### Search among crystals of four elements for a given formation energy

The aim is to find which of 15 crystals of four elements has a formation energy of -2.93 eV/atom, within 0.10 eV/atom. The formation energy is calculated for one candidate at a time with HSE06 in the unnamed code.

The table lists the volume per atom of each candidate, taken from earlier calculations.

| candidate | volume per atom (Å³) |
|---|---|
| Zn2Sn2SbP3 (C2) | 24.77 |
| CuAuPd4Sn2 (Pmmm) | 16.21 |
| Li6Si2SnF18 (P3) | 10.56 |
| La2ScAlO6 (C2/m) | 11.99 |
| CoPtSiGe (Pmc2_1) | 13.63 |
| NaLiCO3 (P6_3/mmc) | 11.99 |
| BaTiAl2O6 (R32) | 10.75 |
| In2BAsP2 (Cm) | 20.88 |
| ScVB2O6 (R-3) | 9.48 |
| TaNbAg2O6 (R3) | 12.21 |
| Li6SiSn2F18 (P3) | 11.16 |
| Ti2AlAuO6 (P4/mmm) | 10.89 |
| LiScRhSb (F-43m) | 16.25 |
| La2ScGaO6 (C2/m) | 12.47 |
| SrSc2TiO6 (P4/mmm) | 12.39 |

To steer the search, the trend from earlier results for crystals of four elements is used. Where the volume per atom is larger, the formation energy is mostly higher as well.

Starting with In2BAsP2, the result is -0.10 eV/atom.

The value exceeds the target, so the search moves to a smaller volume per atom. Ti2AlAuO6, at 10.89 Å³, gives -1.89 eV/atom.

Since the value is above the target, a crystal with a smaller volume per atom is chosen next. This is ScVB2O6 (9.48 Å³), which gives -2.93 eV/atom.

The value falls inside the tolerance. This is the crystal the search was for.